# The substitution energy of tin-doped crystals: finding a suitable crystal

Which of 9 tin-doped crystals has a substitution energy of 0.936 eV, within 0.070 eV? To answer this, we calculate the substitution energy of one candidate after another with PBE+D3 in CP2K 2026.2. The table below lists the distance to the site's neighbours of the candidates, as obtained in earlier calculations.

| candidate | crystal structure | defect | mean distance to neighbours (Å) |
|---|---|---|---|
| CaAlSi | P-6m2 | Sn-doped, cell of 24 atoms | 2.57 |
| Ga3Sb2As | I-4m2 | Sn-doped, cell of 30 atoms | 2.67 |
| Li4GaAu2Pb | R3m | Sn-doped, cell of 32 atoms | 2.96 |
| AlInSbP | R3m | Sn-doped, cell of 28 atoms | 2.72 |
| InBP2 | P-4m2 | Sn-doped, cell of 32 atoms | 2.52 |
| KNa3Al2In2 | P-4m2 | Sn-doped, cell of 32 atoms | 3.24 |
| Al2AsP | R3m | Sn-doped, cell of 28 atoms | 2.65 |
| GaInS2 | R3m | Sn-doped, cell of 28 atoms | 2.72 |
| Bi4Se3 | R-3m | Sn-doped, cell of 28 atoms | 3.02 |

Earlier results for tin-doped crystals show that those with a larger distance to the site's neighbours mostly have a lower substitution energy. This guides the choice of the next candidate. Starting with Sn-doped Bi4Se3, we obtain −0.210 eV. Since the value is too low, the next candidate should have a smaller distance to the site's neighbours. We choose Sn-doped Ga3Sb2As (2.67 Å), which gives 0.894 eV. This meets the requirement, and the search is complete after two runs.